### Biaxial strain in the (0001) plane required for a target band gap in LiBiO3 (R-3c)

For LiBiO3 (R-3c), runs with BLYP in VASP 6.6.1 were used to locate the biaxial strain in the (0001) plane that gives a band gap of 0.533 eV ± 0.006 eV. Prior to these calculations, all structures had been relaxed using PBE. Results exist for the settings -2, -1, 0, +1 and +2 % only. Intermediate settings were not computed.

A first calculation at +2 % gives 0.504 eV. A value that is too low at the outermost setting leaves only one direction open. This was the outcome of the first run, and the search continued with 0 %, which gave 0.559 eV.

On a straight line through the last two results, the target lies at approximately +0.9 %. At +1 %, the closest available setting, the value is 0.530 eV. With this result the target of 0.533 eV is met within the tolerance, and the search ends.